Which of 9 crystals of space group P-3m1 that contain nitrogen has a minimum direct gap of 2.891 eV, within 0.070 eV? The minimum direct gap is calculated for one candidate at a time, with MS2 in VASP.

The table below gives the volume per atom for each candidate. The values come from earlier calculations.

```
candidate  volume per atom (Å³)
Sc2InN3                    11.8
SrMg2N2                    14.3
Mg2ZnN2                    11.2
Li2ZrN2                    10.0
Mg2CdN2                    12.6
Li2SnN2                     9.9
Li2HfN2                     9.7
Zr2SN2                     14.5
CaMg2N2                    13.0
```

We choose by volume per atom. For crystals of space group P-3m1 that contain nitrogen, a larger volume per atom has mostly gone with a smaller minimum direct gap.

SrMg2N2 is calculated first. Its minimum direct gap is 2.112 eV. This is too low, so we need a smaller volume per atom. Mg2CdN2 has 12.6 Å³. Its result is 0.978 eV. This is further from the target, not closer. So the volume per atom is not the only factor. We go on with the search after Mg2CdN2. To raise the result, Li2HfN2 is tried, with a smaller volume per atom of 9.7 Å³. It gives 2.884 eV. The result meets 2.891 eV. This is the crystal we sought, found after three runs.